### Choice of biaxial strain in the plane normal to [001] for a target shortest interatomic distance of TaS2 (CdI2 type)

The aim is to find the biaxial strain in the plane normal to [001] at which the shortest interatomic distance of TaS2 (CdI2 type) reaches 2.467 Å, within 0.001 Å. Calculations with r2SCAN+rVV10 in the unnamed code are used. The available settings are limited to -1.86, -1.26, -0.88, 0 and +2.65 %.

Starting at −1.86 %, the result is 2.456 Å. Because stretching a crystal usually moves its atoms apart, a value that is too low points to the next setting, −1.26 %. It gives 2.459 Å. A straight line through the last two runs reaches the target at about +0.34 %. The nearest available setting, 0 %, gives 2.467 Å. The result meets the target of 2.467 Å within tolerance, so the search stops here, after three runs.